In this search, the setting that changes is the strain along [100] under uniaxial stress, and the goal is a density of 4.719 g/cm³ for Cs2AgBiBr6 (P4/mmm), within 0.006 g/cm³. All runs use PBEsol in SIESTA. Only the following settings can be computed: 0, +1.5, +3 and +4.5 %.

At 0 %, the starting point, the result is 4.802 g/cm³.

The value so far is too high. Since stretching a crystal usually lowers its density, the next setting to try is +3 %, on the side this points to. It gives 4.719 g/cm³.

That result lies within the tolerance, and the search ends here, after two runs.